Among 9 films with (001) faces, I look for one with an electron affinity of 6.134 eV, within 0.200 eV, calculating one candidate at a time with HSE06@PBE in GPAW 26.7.0. The structures come from an earlier relaxation with PBE, not with the method used here. Earlier calculations give the band gap for each candidate, listed below.

| candidate | crystal structure | film | band gap (eV) |
|---|---|---|---|
| ZrHfO4(001) | P2_1/c | 10.8 Å | 5.3 |
| Ga2O3(001) | C2/m | 11.4 Å | 2.6 |
| GeO2(001) | rutile | 4.4 Å | 2.0 |
| LiAlO2(001) | P4_12_12 | 9.4 Å | 5.5 |
| MgWO4(001) | P2/c | 10.0 Å | 5.4 |
| ZrSiO4(001) | I4_1/a | 5.3 Å | 6.1 |
| SiO2(001) | P4_2/mnm | 5.4 Å | 6.0 |
| PbF2(001) | Pnma | 3.9 Å | 5.7 |
| Si3Ge(001) | P2/m | 13.5 Å, H-capped | 1.3 |

The choice follows a trend from earlier results for films with (001) faces: a larger band gap mostly comes with a smaller electron affinity.

My first calculation is for SiO2(001) and gives 3.241 eV.

The result falls short, so a crystal with a smaller band gap comes next. For Ga2O3(001) (2.6 eV) I get 5.565 eV.

The linear estimate from the last two results points to a band gap of about 1.8 eV. GeO2(001) is nearest among those left, with 2.0 eV, and comes out at 6.356 eV.

The search stops here. Going by the results and the rule that guides the search, the crystal we want has a band gap from 2.0 eV to 2.6 eV. No remaining candidate falls there, and the nearest value I find is 6.356 eV, for GeO2(001).